The task is to find which of 11 crystals that contain barium has a bulk modulus of 21.2 GPa, within 5.0 GPa. The bulk modulus is calculated for one candidate at a time, with SevenNet-0 in SevenNet.

Each candidate has already had its mean nearest-neighbour distance calculated, and these earlier results are summarised below.

```
candidate   structure  mean nearest-neighbour distance (Å)
Rb2BaSrBr6     P2_1/c                                3.192
BaSrO4           Pmmn                                1.890
Ba2TaAlO6       Fm-3m                                2.173
Ba3SrCa2O6      P-62m                                2.576
Ba3Zr2NbO9     P4/mmm                                2.270
Ba2TaSbO6      P4/mmm                                2.246
Ba2TiTaO6       Fm-3m                                2.208
KBa4Bi3O       I4/mcm                                2.975
Ba2ZrPbO6      P4/mmm                                2.314
BaCaZr2O6       Fm-3m                                2.280
Ba6SiGeI4        Fdd2                                3.397
```

To decide which candidate to try, we rely on earlier results for crystals that contain barium, in which those with a larger mean nearest-neighbour distance mostly have a lower bulk modulus.

1. Beginning with Ba2TaSbO6, we find a bulk modulus of 115.3 GPa.
2. The value is too high. A larger mean nearest-neighbour distance should help, so we take KBa4Bi3O, whose mean nearest-neighbour distance is 2.975 Å, and obtain 23.1 GPa.

The search is thus finished after two runs, since this crystal is the one we set out to find.